We determine the share of Ni replaced by Ru for which the formation energy of Ni4SiGe (Pmn2_1) equals -0.265 eV/atom within 0.006 eV/atom, and we do so by running PBEsol calculations in the unnamed code. Our runs are limited to the settings 0, 25, 62.5, 75 and 100 %.

The first run, at 25 %, gives -0.452 eV/atom. We are below the target but cannot yet tell which way to go, so we run at 75 % as well. This gives -0.282 eV/atom.

The last change helps but falls short, so the next run goes further, to 100 %. It yields -0.268 eV/atom. The result falls within the tolerance, so no further run is needed.